Target: a minimum direct gap of 1.184 eV for Y2Sc2Al3N7 (R-3m), within 0.010 eV. Calculations with PBE in Quantum ESPRESSO search over shear strain between [1-100] and [0001]. The search is limited to runs at 0, +1.8, +3.6 and +5.4 %.

Starting at 0 % gives 1.313 eV.

The first run used the extreme setting and gave a value that is too high, so only settings on one side remain. The next is +3.6 %, which gives 1.178 eV.

That is close enough to 1.184 eV, within tolerance, so no further run is made.

Between runs, interpolation places exactly 1.184 eV near +3.44 %.